The aim is to find the strain along [0001] under uniaxial stress at which the volume per atom of Zr4MoC5 (R-3m) reaches 12.55 Å³, within 0.01 Å³. This is determined by calculations with r2SCAN in VASP 6.6.1. Calculations are available only at the following settings: 0, +0.8, +1.6 and +2.4 %.

Run 1 is made at 0 % and gives 12.45 Å³. It is known that stretching a crystal usually gives it more volume. As the value was too low, the search moved to +0.8 %, and the result was 12.50 Å³. Linear estimation from the last two runs places the target near +1.60 %. The closest available setting, +1.6 %, gives 12.56 Å³. This meets the target within the tolerance. In total, three runs were needed.